The following question is considered: at which biaxial strain in the (0001) plane is a minimum optical phonon frequency of 47.65 cm⁻¹ obtained for BN (P6_3/mmc), within 0.40 cm⁻¹? It is answered by calculations with rev-vdW-DF2 in Quantum ESPRESSO. The settings open to calculation are restricted to -2.4, -1.2, 0, +1.2 and +2.4 %.

A first calculation is made at 0 %, giving 49.76 cm⁻¹.

This value is too high. Since a single run does not show in which direction to proceed, a second run is made at +2.4 %. It gives 54.81 cm⁻¹.

From a straight line through the two most recent results, the target is expected at about −1.0 %. At −1.2 %, the closest setting available, 47.81 cm⁻¹ is obtained.

This value lies within the tolerance of the target, so the search is concluded after three runs.